# Selecting a crystal with a target net spin moment per atom from crystals that contain manganese

The aim is to identify, among 8 crystals that contain manganese, one with a net spin moment per atom of 0.8 μB within 0.1 μB, and to this end the candidates are calculated one at a time with rSCAN in GPAW 26.7.0. The geometries were not relaxed anew here, but taken from an earlier relaxation with PBEsol.

As a starting point, the table below collects the density of states near the Fermi level of each candidate, as obtained in earlier calculations.

\begin{tabular}{lrr}
\hline
candidate & structure & DOS within 0.2 eV of the Fermi level (states/eV per atom) \\
\hline
Mn2Al3Co & P4/mmm & 0.33 \\
MnIrSb & half-Heusler & 0.49 \\
MnGe & P2\_13 & 0.39 \\
MnAu2 & I4/mmm & 0.27 \\
MnFe2Co & P4/mmm & 0.49 \\
MnGaCo2 & Heusler & 0.62 \\
MnFeB8 & P2/m & 0.16 \\
MnFe & CsCl type & 0.96 \\
\hline
\end{tabular}

For crystals that contain manganese, earlier results indicate that a higher density of states near the Fermi level mostly comes with a larger net spin moment per atom. This relation is used to direct the search.

For the first candidate, MnFe, the result is 1.7 μB. The result is too high, so a candidate with a lower density of states near the Fermi level is needed, and MnGaCo2, at 0.62 states/eV per atom, gives 1.1 μB. Since this is too high, a crystal with a lower density of states near the Fermi level is taken next: MnIrSb, with a density of states near the Fermi level of 0.49 states/eV per atom, which gives 1.1 μB. Because the value exceeds the target, Mn2Al3Co is tried next, since its density of states near the Fermi level of 0.33 states/eV per atom is lower. It returns 0.8 μB. The search therefore ends with this crystal, which matches the target of 0.8 μB after four runs.